Here, 10 crystals that contain tungsten are candidates, and the task is to find one whose Debye temperature is 297 K, within 10 K. Debye temperature is calculated for each in turn with rev-vdW-DF2 in CP2K 2026.2. Values of the mean nearest-neighbour distance from earlier calculations are collected below for all candidates.

| candidate | structure | mean nearest-neighbour distance (Å) |
|---|---|---|
| WO3 | ReO3 type | 1.90 |
| WO3 | P4/nmm | 1.83 |
| TaW | Cmmm | 2.78 |
| TaW | CsCl type | 2.79 |
| TaNbW2 | F-43m | 2.79 |
| WC | wurtzite | 1.98 |
| WN | wurtzite | 1.99 |
| WSe2 | Pa-3 | 2.56 |
| WAs2 | I4/mcm | 2.60 |
| TaW2Mo | F-43m | 2.76 |

In earlier results for crystals that contain tungsten, crystals with a larger mean nearest-neighbour distance mostly show a lower Debye temperature, and the candidates are chosen accordingly.

The first candidate is WC, with a Debye temperature of 324 K. Since the result is too high, WN is chosen for its larger mean nearest-neighbour distance (1.99 Å). It gives 342 K. Contrary to the rule of thumb, the value for WN is further from the target, so more than mean nearest-neighbour distance matters. The search proceeds. WSe2 follows, as its mean nearest-neighbour distance of 2.56 Å is larger and the last result was too high. The result is 289 K. This matches the target of 297 K within the tolerance, and after three runs the crystal sought has been found.